Strain normal to the plane of Ti3Co7Mo3 (R3m) as a function of biaxial strain in the (11-20) plane

The aim is to find the biaxial strain in the (11-20) plane at which Ti3Co7Mo3 (R3m) has a strain normal to the plane of −1.05 % within 0.10 %, using PET-OMAD-S calculations in UPET. Runs are available only at -1.5, -0.75, +0.75 and +1.5 %.

At +0.75 %, the starting point, the result is −0.54 %. The current value is too high, and a crystal that is stretched in a plane usually gets thinner across it. This points to +1.5 % as the next setting. It gives −1.07 %. The result matches the target of −1.05 % within the tolerance, so the search stops after two runs.